In this part we want to find which of 11 crystals of space group R-3m has an elastic constant C11 of 104.52 GPa, within 10.00 GPa. The elastic constant C11 is calculated for one candidate at a time with PBE in CP2K 2026.2. From earlier calculations we already know the mean nearest-neighbour distance for every candidate. These values are shown here:

```
candidate  mean nearest-neighbour distance (Å)
ZrCdN2                                   2.312
LiYS2                                    2.736
ScTaC2                                   2.243
Pb2SeS                                   3.037
Al2PN                                    2.237
NaYS2                                    2.803
ZrTaGe2                                  2.662
NiPdSi4                                  2.390
SrPbF4                                   2.561
KYS2                                     2.876
TiTaGe2                                  2.603
```

Our choice was guided by earlier results for crystals of space group R-3m, where those with a larger mean nearest-neighbour distance mostly have a lower elastic constant C11. We started with Pb2SeS, which gives 87.14 GPa. The result is too low. KYS2, with a mean nearest-neighbour distance of 2.876 Å, is a candidate with a smaller mean nearest-neighbour distance, and it gives 92.12 GPa. From a straight line through the last two results, the target lies at a mean nearest-neighbour distance of about 2.475 Å. The nearest candidate left is NiPdSi4, with 2.390 Å, giving 174.87 GPa. A straight line through the last two results puts the target at a mean nearest-neighbour distance of about 2.803 Å. Of the candidates left, NaYS2 comes nearest (2.803 Å), and it gives 107.08 GPa. This matches 104.52 GPa within the tolerance, so the search is over.